## Tuning the density of Mg4TeSe3 (Pm-3m) through the biaxial strain in the (111) plane

The aim is to find the biaxial strain in the (111) plane at which the density of Mg4TeSe3 (Pm-3m) reaches 4.400 g/cm³, within 0.010 g/cm³. Calculations with mBEEF in VASP 6.6.1 are used to answer this. At settings other than -2, -1, 0, +1 and +2 %, no runs could be done.

A first run at -2 % results in 4.532 g/cm³. Up to this point the value was too high. It is known that stretching a crystal usually lowers its density, so the search moved to -1 % and obtained 4.465 g/cm³. A straight line through the last two runs reaches the target at about 0.0 %. The nearest available setting is 0 %, which gives 4.399 g/cm³. This is within the tolerance, so the search ended after three runs.